This section determines the share of P replaced by As that brings the lattice parameter b of AlB2SbP2 (P3m1) to 3.6230 Å, to within 0.0060 Å, using PET-OMAD-S as implemented in UPET 0.3.1. Calculations are available only at the settings 0, 25, 50, 75 and 100 %.

Starting at 25 %, the calculation produces 3.6036 Å. The value is below the target, and one result alone does not indicate the direction to go. A second run at 0 % gives 3.5731 Å. A straight line fitted to the previous two runs crosses the target at about 41 %. The next calculation uses the closest available setting, 50 %, and yields 3.6251 Å. That result is within the tolerance, and the search is complete after three runs.

All of the runs described so far are collected in the following table in the order in which they were made.

| share replaced (%) | b (Å) |
|---|---|
| 25 | 3.6036 |
| 0 | 3.5731 |
| 50 | 3.6251 |